## Biaxial strain in the (0001) plane and the density of Sc2InN3 (P-3m1)

We seek the biaxial strain in the (0001) plane at which Sc2InN3 (P-3m1) has a density of 5.552 g/cm³, within 0.010 g/cm³. The answer comes from PBE calculations in GPAW 26.7.0. The calculations can be done at 0, +1, +2 and +3 % only.

The search begins at 0 %, with a result of 5.720 g/cm³. The current result is too high. Because stretching a crystal usually lowers its density, the search turned to +2 %, which gave 5.552 g/cm³. The value falls within the tolerance. The search took two runs in all.